**Screening crystals that contain molybdenum for a set mean nearest-neighbour distance**

The task: find, among 8 crystals that contain molybdenum, a crystal whose mean nearest-neighbour distance comes within 0.0400 Å of 2.3959 Å. The unnamed code computes one candidate after the other with r2SCAN+rVV10. The mean atomic mass of every candidate is already known, as the table below lists.

| candidate | mean atomic mass (u) |
|---|---|
| Nb2WMoSe6S2 (Pm) | 83.63 |
| WMo3Te8 (P-6m2) | 124.37 |
| WMo3Te7Se (P3m1) | 120.32 |
| WMoO6 (P4/n) | 46.97 |
| WMoSe2S2 (P-6m2) | 83.64 |
| MoGeO2 (R-3m) | 50.14 |
| WMo3Te5S3 (Cm) | 100.49 |
| WMoO6 (Pmn2_1) | 46.97 |

The search draws on a trend in earlier results for crystals that contain molybdenum. Those with a higher mean atomic mass mostly show a larger mean nearest-neighbour distance. We begin with WMo3Te8, which gives 2.7212 Å. To bring the value down, we try WMo3Te5S3, with a mean atomic mass of 100.49 u, which is lower. It returns 2.5319 Å. A straight line through the last two results puts the target at a mean atomic mass of about 83.33 u. Of the remaining candidates, Nb2WMoSe6S2 comes nearest with 83.63 u, and it gives 2.5018 Å. Since the value lies above the target, we choose MoGeO2 for its lower mean atomic mass, 50.14 u. Its result is 2.1005 Å. For a crystal that meets the target of 2.3959 Å, the results and the search rule call for a mean atomic mass from 50.14 u to 83.63 u. That is where the search stops, because no untried candidate falls in the range. The closest value so far, 2.5018 Å, belongs to Nb2WMoSe6S2.